### Setting the minimum direct gap of SnSeS (single layer) by biaxial strain in its plane

This search finds the biaxial strain in its plane that gives SnSeS (single layer) a minimum direct gap of 2.069 eV, within 0.004 eV. Each run is an HSE06@PBE calculation in GPAW 26.7.0. Before these calculations, all structures had been relaxed with PBE. The accessible settings are limited to 0, +1.5, +3 and +6 %.

The search starts at 0 %, which gives 2.080 eV. The opening run, at an extreme setting, gave too high a value. That leaves settings on a single side. Next is +1.5 %, with a result of 2.071 eV. This matches the target within the tolerance. The search ends here, after two runs.